This experiment searches 10 crystals that contain lithium for a band gap of 5.1 eV, with a tolerance of 0.2 eV. The band gap of each candidate is obtained separately with optB88-vdW in CP2K.

The table below lists the formation energy of each candidate, taken from earlier calculations.

```json
[
  {"candidate": "Li2BrCl (P3m1)", "formation energy (eV/atom)": -1.963},
  {"candidate": "LiCl (I4/mmm)", "formation energy (eV/atom)": -2.026},
  {"candidate": "LiIn (Fd-3m)", "formation energy (eV/atom)": -0.273},
  {"candidate": "LiIn (CsCl type)", "formation energy (eV/atom)": -0.301},
  {"candidate": "LiInSe2 (P-4m2)", "formation energy (eV/atom)": -0.897},
  {"candidate": "KLiSn4I10 (I422)", "formation energy (eV/atom)": -1.048},
  {"candidate": "Li2GaInS4 (I-4)", "formation energy (eV/atom)": -1.160},
  {"candidate": "LiAgCl2 (R3m)", "formation energy (eV/atom)": -1.332},
  {"candidate": "NaLiTaNbS6 (R3)", "formation energy (eV/atom)": -1.160},
  {"candidate": "Li2CuSb (P6_3/mmc)", "formation energy (eV/atom)": -0.425}
]
```

For crystals that contain lithium, previous results show that the band gap is mostly smaller where the formation energy is higher. The next candidate is chosen with this in mind. The search starts with NaLiTaNbS6, which gives 0.9 eV. Too low. Moving to a lower formation energy, the search takes LiCl, whose formation energy is -2.026 eV/atom, and obtains 5.6 eV. The last two results, taken on a straight line, point to a formation energy of about -1.934 eV/atom. The next candidate is therefore Li2BrCl (-1.963 eV/atom), giving 5.0 eV. The result matches the target of 5.1 eV, so this crystal is the one looked for, found after three runs.